Task: tune the pressure until Ge5Sn3 (Pm) has a density of 5.28 g/cm³, within 0.01 g/cm³. All runs are PET-OMat-S in UPET. The available settings are limited to 0, 0.5, 1 and 2 GPa, and the answer must be sought among these.

At 0 GPa the first run comes out at 5.24 g/cm³. With the value too low and knowing that pressure raises the density, we step over to 1 GPa. That run gives 5.35 g/cm³. The linear estimate says about 0.36 GPa. We ran the nearest available setting, 0.5 GPa, and got 5.30 g/cm³. So the available settings skip over the target: 0 GPa and 0.5 GPa are adjacent, their results straddle 5.28 g/cm³, and both are outside the tolerance. Closest is 0.5 GPa at 5.30 g/cm³. Linear interpolation between them suggests about 0.33 GPa.